We have 13 crystals that contain yttrium and want one with a band gap of 5.12 eV, give or take 0.20 eV. The band gap is calculated with revPBE, using GPAW, for one crystal at a time. Keep in mind that the structures were not relaxed with the same method: the relaxation was done with PBEsol.

To guide the search we use the mean atomic mass, already known for each candidate and listed below.

```
candidate        mean atomic mass (u)
KY3TeSeS3 (P-6)                 67.62
YAlGa2N4 (Pm)                   38.92
Y2Si2O7 (C2/m)                  31.45
YScGaN3 (Imm2)                  40.93
YAlGaN3 (Cm)                    37.94
LaYO3 (P3m1)                    55.16
YZnPt (I4mm)                   116.46
RbYS2 (R-3m)                    59.62
YScFe4 (F-43m)                  59.54
Y3NbO7 (Cmcm)                   42.87
Y4Bi2S3 (P-6m2)                 96.64
Ca3Y3Sn2 (Pmmm)                 78.05
YAlGaN3 (Cc)                    37.94
```

Earlier results for crystals that contain yttrium suggest a trend: a higher mean atomic mass usually comes with a smaller band gap. The choice of candidates follows this trend.

1. For LaYO3, our first candidate, the calculation gives 4.17 eV.
2. The result is below the target, so the next candidate should have a lower mean atomic mass. We take YScGaN3, whose mean atomic mass is 40.93 u, and get 1.00 eV.
3. This is a reminder that mean atomic mass is only a guide. The result for YScGaN3 went the wrong way, and the search goes on. Since we are below the target, we move to a lower mean atomic mass. The candidate is Y2Si2O7 (31.45 u), and it gives 5.21 eV.

So this crystal fits the target within the tolerance, and we stop here.